The question addressed here is at which biaxial strain in the (110) plane the isotopically pure lattice thermal conductivity at 300 K of Al2BAs3 (I-4m2) reaches 62.2 W/(m K), within 0.2 W/(m K), and calculations with UPET 0.3.1 at the PET-MAD-S 1.6 level are used to answer it. Because runs can be performed only at -1.5, -1, -0.5 and 0 %, the discussion that follows is confined to these settings.

At 0 %, the initial calculation yields 60.5 W/(m K).

A value that is too low at the very end of the range leaves only the settings on one side to be tried, and the search accordingly moved to -1 %, where the result was 61.7 W/(m K).

A linear estimate based on the two latest runs gives roughly -1.42 %, and the calculation at the closest available setting, -1.5 %, returns 62.5 W/(m K).

The search thus closed without success. Between the adjacent settings -1.5 % and -1 % the result passes through the target of 62.2 W/(m K), yet neither of them lies within the tolerance. The nearer is -1.5 %, which gives 62.5 W/(m K), and linear interpolation between the two results points to a setting of about -1.31 %.